Target: a volume per atom of 23.200 Å³ ± 0.040 Å³ for AlGa2As3 (Imm2). Parameter varied: biaxial strain in the (001) plane. Method: GFN1-xTB, tblite. No setting other than -2, -1, 0, +1 and +2 % can be used in the runs.

First setting: +2 %. Result: 23.637 Å³. At this stage the result is too high, and stretching a crystal usually gives it more volume. Setting +1 % is therefore run next. It gives 23.419 Å³.

Drawing a straight line through the two latest results puts the target near 0.0 %, so the next run is at 0 %. It gives 23.204 Å³. This is within the tolerance, and the search ends.